# Selection from crystals that contain antimony by density

The search covers 12 crystals that contain antimony, with the aim of finding a density of 3.4 g/cm³ (tolerance 0.1 g/cm³). Candidates were calculated one after another with PBE in the unnamed code.

For all candidates, the mean atomic mass is already known and is given in the following table.

| candidate | mean atomic mass (u) |
|---|---|
| Ga4SbAs3 (P3m1) | 78.18 |
| Ga4Sb3As (Pmm2) | 89.89 |
| AlGeSbH2 (P-6m2) | 44.68 |
| GaSbTe2S (Pmmm) | 95.75 |
| PtSb2 (fluorite) | 146.20 |
| ScSbS3 (P-6m2) | 52.58 |
| Sb2Se3 (Pm-3m) | 96.09 |
| GaB3Sb4 (P3m1) | 73.65 |
| GaSb3 (Im-3m) | 108.75 |
| YSbI6 (Cmmm) | 121.51 |
| ScInSbP3 (P4/mmm) | 62.41 |
| Al3BSb2 (P4/mmm) | 55.88 |

The choice of candidates relied on earlier results for crystals that contain antimony, in which the density is mostly higher where the mean atomic mass is higher.

Starting with Ga4Sb3As, the density comes out as 5.2 g/cm³. This is above the target, so a crystal with a lower mean atomic mass was chosen next: Al3BSb2, whose mean atomic mass is 55.88 u. It gives 4.3 g/cm³. The value lies above the target. AlGeSbH2, whose mean atomic mass is lower at 44.68 u, was calculated next and gives 3.4 g/cm³. With this result within the tolerance, the search is complete. It required three runs.